Density of states near the Fermi level among crystals of space group P3m1

This search looks for a crystal among 8 crystals of space group P3m1 whose density of states near the Fermi level comes to 0.304 states/eV per atom, to within 0.004 states/eV per atom. Each is calculated in turn with PBEsol in CP2K. All structures were relaxed with r2SCAN before these calculations. Mean atomic mass is already known for all candidates:

```
candidate    mean atomic mass (u)
TaSi3C4                     39.16
TiNbWC3                     60.11
InHgPt                     170.16
ZrNbWC3                     67.33
HfNbWC3                     81.88
Ta2ReMoP4                   95.99
Ni2Ir3RuSi3                 97.71
NbMoN2                      54.22
```

Earlier results on crystals of space group P3m1 show a trend: where mean atomic mass is higher, density of states near the Fermi level is mostly higher. Candidates are chosen with this in mind.

1. Ta2ReMoP4 is run first and gives 0.414 states/eV per atom.
2. The result is above target, so TiNbWC3, with a lower mean atomic mass of 60.11 u, is next. It gives 0.369 states/eV per atom.
3. Result too high. Next candidate TaSi3C4, mean atomic mass 39.16 u, lower than before. Result 0.307 states/eV per atom.

The result is close enough to 0.304 states/eV per atom, so this crystal is the one. Search finished.